Sought: the strain along [010] under uniaxial stress at which Y4AsClO4 (P2/m) has a minimum direct gap of 1.537 eV, within 0.008 eV. Calculations with r2SCAN in VASP. Only the settings -1, -0.5, 0, +0.5 and +1 % are available for runs.

At 0 % the value is 1.584 eV. Too high. One run does not show which way to go, so a second run at +0.5 %: 1.623 eV. By a straight line through the last two runs, the target lies at about -0.60 %. Run at -0.5 %, the nearest available: 1.542 eV. The search is complete after three runs, as this result lies within tolerance.